I searched 11 crystals of two elements for one with a minimum direct gap of 6.18 eV, allowing 0.20 eV either way. The minimum direct gap of each candidate came from a separate PBE0 calculation in VASP. For the crystal structures, a relaxation with another method, PBE, was done first.

The mean atomic mass of every candidate was known beforehand. Here it is:

```
candidate,mean atomic mass (u)
SiGe (Amm2),50
Cu2O (Pn-3m),48
MgF2 (Pa-3),21
MgO (Pm-3n),20
AlSb (zinc blende),74
La2O3 (P-3m1),65
InAs (wurtzite),95
MgO (rock salt),20
Al4C3 (R-3m),21
HgS (P3_221),116
AlN (wurtzite),20
```

For crystals of two elements, earlier results suggest a trend: the mean atomic mass and the minimum direct gap tend to move in opposite directions, so those with a higher mean atomic mass mostly have a smaller minimum direct gap. This guides which one to pick.

1. The search begins with MgO (rock salt). Its minimum direct gap is 6.94 eV.
2. The value is too high. Going to a higher mean atomic mass leads to MgF2 at 21 u, which gives 9.77 eV.
3. Against expectation, the result for MgF2 is further from the target. The mean atomic mass is evidently not the whole story, so the search continues. To lower the result, the next crystal has a higher mean atomic mass: La2O3, 65 u, giving 6.28 eV.

That is close enough to 6.18 eV, so the search stops with this crystal.